**Adjusting biaxial strain in the (001) plane to reach a specified density in CoNiPd2Ge4 (Pm)**

The aim is to find the biaxial strain in the (001) plane at which CoNiPd2Ge4 (Pm) has a density of 8.46 g/cm³, within 0.01 g/cm³. Each run is a MACE-MPA-0 calculation in MACE. Runs are possible at -1, 0, +1 and +2 % only.

Run 1, at 0 %: 8.61 g/cm³.

The search moves to +2 %, because the value is too high and stretching a crystal usually lowers its density. At +2 % the result is 8.46 g/cm³.

This matches the target within tolerance. Two runs in total.